Which of 14 crystals that contain tin has a bulk modulus of 57.8 GPa, within 6.0 GPa, is determined with MACE-MPA-0 in MACE 0.3.16, the bulk modulus being calculated for one candidate at a time.

Values of the formation energy, obtained in earlier calculations, are given for each candidate in the following table.

```json
[
  {"candidate": "SnO2 (P4_2/mnm)", "formation energy (eV/atom)": -1.8249},
  {"candidate": "HfAl2SnO6 (P4/mmm)", "formation energy (eV/atom)": -2.5962},
  {"candidate": "In3Sn (I4/mmm)", "formation energy (eV/atom)": 0.0092},
  {"candidate": "Pd5Sn (R32)", "formation energy (eV/atom)": -0.3339},
  {"candidate": "AuPdSn8 (C222)", "formation energy (eV/atom)": -0.1620},
  {"candidate": "ZrGe5Sn4 (R3m)", "formation energy (eV/atom)": 0.1350},
  {"candidate": "SiGe2SnO8 (Pm)", "formation energy (eV/atom)": -1.9769},
  {"candidate": "CaTi2SnO6 (Fm-3m)", "formation energy (eV/atom)": -2.7915},
  {"candidate": "Na2Sn5Bi (I4/mmm)", "formation energy (eV/atom)": -0.1173},
  {"candidate": "La3Rh3SnSb2 (Amm2)", "formation energy (eV/atom)": -0.9575},
  {"candidate": "LaIn2Sn (P4/mmm)", "formation energy (eV/atom)": -0.5519},
  {"candidate": "LaInRh2Sn (I4mm)", "formation energy (eV/atom)": -0.6112},
  {"candidate": "Si3SnO8 (P1)", "formation energy (eV/atom)": -2.5581},
  {"candidate": "Ge2SnPb3C2 (Pmm2)", "formation energy (eV/atom)": 0.7919}
]
```

Earlier results for crystals that contain tin show that a higher formation energy mostly goes with a lower bulk modulus. This is used to guide the choice.

A bulk modulus of 33.5 GPa is obtained for the first candidate, In3Sn. Too low a value is obtained, so the search moves to a lower formation energy. For Pd5Sn, with −0.3339 eV/atom, the result is 147.7 GPa. A formation energy of about −0.0638 eV/atom is estimated for the target by a straight line through the last two points. Na2Sn5Bi, with −0.1173 eV/atom, comes nearest and yields 38.8 GPa. A straight line through the last two results places the target at a formation energy of about −0.1551 eV/atom. Of the remaining candidates, AuPdSn8 comes nearest (−0.1620 eV/atom) and gives 52.2 GPa. This crystal is therefore the one sought, and the search is ended.